### Finding among crystals that contain selenium a crystal with a given band gap

Which of 10 crystals that contain selenium has a band gap of 0.99 eV, within 0.05 eV? The band gap is calculated for one candidate at a time with PBEsol in VASP.

For each candidate, the formation energy is already known from previous calculations and is listed below.

\begin{tabular}{lrr}
\hline
candidate & structure & formation energy (eV/atom) \\
\hline
Ge2PbTe2Se & P1 & -0.205 \\
Sc4TeSeO4 & Cmmm & -2.902 \\
BeSnSe2 & R-3m & -0.298 \\
ZnPb4TeSe4 & P3m1 & -0.486 \\
PtSn3Se7S & Cm & -0.373 \\
Hg4TeSe3 & P-43m & -0.178 \\
TiSeSN2 & I-4m2 & -0.069 \\
NbCu3Se4 & P-43m & -0.493 \\
Mg4Ga2Ag2Se7S & Pm & -0.828 \\
SnPb2SeS2 & P-3m1 & -0.509 \\
\hline
\end{tabular}

For crystals that contain selenium, earlier results indicate that the band gap is mostly smaller where the formation energy is higher. The search uses this to decide which candidate to try. The search begins with TiSeSN2, which gives 0.00 eV. Because the value is too low, the search turns to Mg4Ga2Ag2Se7S, which has a lower formation energy (−0.828 eV/atom). The calculation gives 1.47 eV. From the last two points, a straight line predicts a formation energy of roughly −0.580 eV/atom. The nearest remaining crystal is SnPb2SeS2, with −0.509 eV/atom. It yields 0.00 eV. The search ends here without a match. Judging by the results so far and the rule that guided the search, the wanted crystal should have a formation energy between −0.828 eV/atom and −0.509 eV/atom, yet none of the untried candidates falls in that range. The closest result came from Mg4Ga2Ag2Se7S, at 1.47 eV.